# Identification of a crystal with a specified minimum direct gap among crystals of three elements

The following question is considered: which of 11 crystals of three elements has a minimum direct gap of 6.749 eV, within 0.300 eV? The minimum direct gap is obtained with HSE06+D3(BJ)-ATM in the unnamed code, one candidate after another. All calculations were performed on structures that had been relaxed with PBEsol beforehand.

The mean atomic mass of each candidate is already known and is listed in the table below.

```
candidate,structure,mean atomic mass (u)
ZrSiO4,I4_1/amd,30.55
MgSiO3,R-3,20.08
SnC2O6,C2,26.53
AlB5N6,P3m1,13.76
Si4SnC5,R3m,29.11
TaInN2,P3m1,80.95
TiSiC2,R3m,24.99
Ge2SnN4,Cc,45.71
LiBiO2,R-3m,61.98
In3Ag5O4,Cm,78.98
YNbO4,P2_1,40.97
```

Among crystals of three elements, earlier results indicate that the minimum direct gap is mostly smaller where the mean atomic mass is higher. The candidates are selected with this in mind. The calculation is first performed for MgSiO3, yielding a minimum direct gap of 8.117 eV. The value is too high. The next candidate is therefore ZrSiO4, whose mean atomic mass is higher, at 30.55 u, and for which 6.811 eV is obtained. Since this value lies within the tolerance, the crystal is identified as the one that was sought, two runs having been made in all.